# Finding the share of Hf replaced by Zr that gives HfPbO3 (P4mm) its wanted lattice parameter c

Calculations with SevenNet-0 in SevenNet tell us at which share of Hf replaced by Zr the lattice parameter c of HfPbO3 (P4mm) equals 4.333 Å within 0.007 Å. The available runs use 0, 25, 50, 75 and 100 %, and nothing lies in between.

Starting at 0 %, we find 4.229 Å.
The search starts at the end of the available range, but the value there is too low. As a result, every remaining candidate lies on one side, and 50 % comes next. It yields 4.289 Å.
A linear estimate gives about 87 %. Since 75 % is the nearest available setting, we run it and get 4.320 Å.
The value moves toward the target without reaching it. A run further on, at 100 %, returns 4.355 Å.
Neither 75 % nor 100 % reaches the target within the tolerance, although their results lie on either side of 4.333 Å, and no setting exists between them. The search therefore reports 75 %, the closer of the two, with 4.320 Å. Connecting the two results by a straight line gives about 84 % for the target.